Exercise: matching a maximum zone-centre phonon frequency without LO shift within a set of crystals of space group P-3m1

Suppose a maximum zone-centre phonon frequency without LO shift of 362.8 cm⁻¹ is required, within 10.0 cm⁻¹. Which of 15 crystals of space group P-3m1 provides it? We calculate candidates one at a time, using the unnamed code with PBE+D3(BJ).

The mean nearest-neighbour distance of each candidate is known from earlier calculations and is listed in the table below.

<table>
<tr><th>candidate</th><th>mean nearest-neighbour distance (Å)</th></tr>
<tr><td>PtSn2</td><td>2.715</td></tr>
<tr><td>TiPtS4</td><td>2.406</td></tr>
<tr><td>Y2SeS2</td><td>2.604</td></tr>
<tr><td>NiO2</td><td>1.878</td></tr>
<tr><td>Bi3Te2O</td><td>2.857</td></tr>
<tr><td>Mo2TeSe3</td><td>2.561</td></tr>
<tr><td>Bi3Te2S</td><td>2.993</td></tr>
<tr><td>HfTiSe4</td><td>2.608</td></tr>
<tr><td>Hf3Se2S4</td><td>2.584</td></tr>
<tr><td>Mo2Se3S</td><td>2.486</td></tr>
<tr><td>Hf2TiSe6</td><td>2.630</td></tr>
<tr><td>GeSeS</td><td>2.495</td></tr>
<tr><td>WSnS4</td><td>2.501</td></tr>
<tr><td>Bi3Te2Se</td><td>3.035</td></tr>
<tr><td>Zr3HfSe8</td><td>2.675</td></tr>
</table>

Earlier results for crystals of space group P-3m1 show that those with a larger mean nearest-neighbour distance mostly have a lower maximum zone-centre phonon frequency without LO shift. This guides the choice of the next candidate.

For PtSn2, the first candidate, the result is 164.0 cm⁻¹.

To bring the value up, the next candidate has a smaller mean nearest-neighbour distance: TiPtS4 (2.406 Å). It returns 361.4 cm⁻¹.

That result matches the target of 362.8 cm⁻¹, and the search stops after two runs.